The aim is to identify which of 10 crystals of space group P-3m1 has a formation energy of -3.7200 eV/atom, to within 0.1000 eV/atom. The formation energy is calculated with r2SCAN in the unnamed code, one candidate at a time. For each candidate, the mean nearest-neighbour distance has been determined in previous calculations, as summarised in the table below.

```
candidate	mean nearest-neighbour distance (Å)
Sc2O3	2.100
HfTaN2	2.246
Sr3MgNb2O9	2.131
Al4W5	2.611
TiTaN2	2.169
ZrTaN2	2.241
PdPtTe4	2.712
Cs2LiGaF6	2.158
Al3Rh2	2.500
SnPb2Se3	3.053
```

The choice of candidates draws on earlier results for crystals of space group P-3m1, which indicate that a larger mean nearest-neighbour distance mostly goes together with a higher formation energy.

1. The search begins with Al3Rh2, for which the calculation gives -0.8880 eV/atom.
2. This value is too high, so a crystal with a smaller mean nearest-neighbour distance is considered next: Sc2O3, whose mean nearest-neighbour distance is 2.100 Å. It gives -3.7456 eV/atom.

The deviation from the target lies within the tolerance. This crystal is accordingly the one sought, found after two runs.